### Selecting a crystal with a set ionisation energy from single layers

Goal: an ionisation energy of 5.437 eV, within 0.100 eV, among 12 single layers. One candidate per run, calculated with PBEsol+D3(BJ) in GPAW. All calculations use structures relaxed earlier with r2SCAN+D3(BJ).

The following band gaps come from earlier calculations on the candidates.

```
candidate	band gap (eV)
GaIn5Se4S2	1.5
Bi2Se3	0.9
Sb2Te2Se	0.6
CdCl2	4.1
CaMg2Cl6	5.5
PbI2	2.5
MgZnI4	2.3
SnSe2	0.8
InSe	1.5
GaSe	2.0
BiSb3Se6	0.6
SbAsO4	3.8
```

For single layers, the ionisation energy is mostly higher where the band gap is larger, according to earlier results. The next candidate is chosen on this basis.

The search starts with CdCl2, whose ionisation energy comes out as 8.019 eV. To lower the result, BiSb3Se6 is tried, with a smaller band gap of 0.6 eV. It gives 5.378 eV. This crystal is the match, found after two runs.